Adjusting the biaxial strain in the (010) plane until CaSO4 (Cmcm) has the wanted volume per atom

The task is to find the biaxial strain in the (010) plane at which CaSO4 (Cmcm) has a volume per atom of 11.88 Å³, within 0.04 Å³. I use PET-MAD-S 1.6 calculations in UPET for it. I can run the calculations at -4.5, -3, -1.5 and 0 % and at no other settings.

The first run, at 0 %, gives 12.69 Å³. At this point the result is too high, and stretching a crystal usually gives it more volume. That points to -1.5 %, and the run there gives 12.41 Å³. A straight line through the last two results points to about -4.3 %. I run -4.5 %, the closest setting available, and it gives 11.88 Å³. That is within the tolerance, and the search stops here.